Target: mean nearest-neighbour distance of Mo4Te4Se3S (P3m1) equal to 2.5834 Å within 0.0010 Å, varying biaxial strain in the (0001) plane. Method PET-OMat-S+D3(BJ), code UPET. There are no runs outside -1.6, -0.8, 0, +0.8 and +1.6 %, so intermediate settings cannot be checked.

I began at 0 % and got 2.5892 Å.

The last value is too high, and stretching a crystal usually moves its atoms apart. The next setting is therefore -0.8 %, with a result of 2.5840 Å.

This meets the target within the tolerance. Total: two runs.